Target Debye temperature: a search among crystals of three elements

Target: a Debye temperature of 397 K, within 10 K, among 13 crystals of three elements. Candidates are calculated sequentially with SevenNet-0 in SevenNet. The candidates and their volume per atom, as found in earlier calculations, are as follows.

```
candidate          volume per atom (Å³)
Ca2SO (P4/mmm)                    19.24
CoPd3Si8 (Pm-3m)                  15.55
CuAgCl2 (P3m1)                    23.02
ThCs2F6 (P-62m)                   20.06
Os2Sb2O7 (Fd-3m)                  12.18
LuAsS4 (I4_1/amd)                 24.60
VIrO3 (R3c)                       10.77
V4GaTe8 (F-43m)                   27.45
WSiC2 (P6_3mc)                    11.58
CdGeP2 (I-42d)                    23.19
Lu3InS4 (Pm-3m)                   20.47
TiTaW2 (Cmm2)                     16.70
TaAl4C4 (P-3m1)                   11.56
```

For crystals of three elements, earlier calculations indicate that a lower Debye temperature mostly accompanies a larger volume per atom. The candidates are ranked accordingly.

1. The first candidate is Lu3InS4, with a calculated Debye temperature of 191 K.
2. The result lies below the target. We therefore move to a smaller volume per atom and try Os2Sb2O7 (12.18 Å³), which gives 402 K.

This crystal meets the target of 397 K, which concludes the search after two runs.